The question is at which biaxial strain in the (110) plane the in-plane stress of YSc4N5 (I4/m) reaches 4.65 GPa, within 0.90 GPa. I answered it with r2SCAN calculations in the unnamed plane-wave code. Runs are possible only at -2, -1, +1 and +2 %.

The first run, at −2 %, gives −9.81 GPa. The value so far is too low. Since more stretching needs more tensile stress, the next run was +1 %, which gave 4.29 GPa. The result is within the tolerance. The search is finished after two runs.